A target minimum direct gap among crystals that contain sulfur

The question here is which of 10 crystals that contain sulfur has a minimum direct gap of 1.104 eV, within 0.020 eV. The minimum direct gap is calculated for one candidate at a time with G0W0@PBEsol in VASP. Relaxed structures were taken from a prior step with rev-vdW-DF2.

Each candidate's mean atomic mass is known in advance, as the following table shows.

```json
[
  {"candidate": "Sn4TeSeS2 (Pm)", "mean atomic mass (u)": 93.19},
  {"candidate": "Ge4TeSe2S (Pm)", "mean atomic mass (u)": 76.02},
  {"candidate": "Ge4TeSeS2 (Pm)", "mean atomic mass (u)": 70.15},
  {"candidate": "ZnPbSeS (P3m1)", "mean atomic mass (u)": 95.90},
  {"candidate": "SnPbSeS (Pm)", "mean atomic mass (u)": 109.24},
  {"candidate": "Ge2Sn2Se3S (Pm)", "mean atomic mass (u)": 81.46},
  {"candidate": "Ge4Se3S (Pm)", "mean atomic mass (u)": 69.94},
  {"candidate": "GeSnS2 (P2_1/m)", "mean atomic mass (u)": 63.86},
  {"candidate": "Ge2SeS (Pmc2_1)", "mean atomic mass (u)": 64.07},
  {"candidate": "MoSeS (P6_3mc)", "mean atomic mass (u)": 68.99}
]
```

Among crystals that contain sulfur, a higher mean atomic mass has mostly gone with a smaller minimum direct gap in earlier results, and the choice of candidates follows this.

First, SnPbSeS is calculated, giving a minimum direct gap of 1.017 eV. Too low a result points to a lower mean atomic mass, and Sn4TeSeS2, at 93.19 u, is calculated next, yielding 1.028 eV. To bring the value up, the next candidate is Ge2Sn2Se3S, whose mean atomic mass is lower at 81.46 u. The result is 1.098 eV. Here the tolerance is met, and this crystal is the one that was looked for.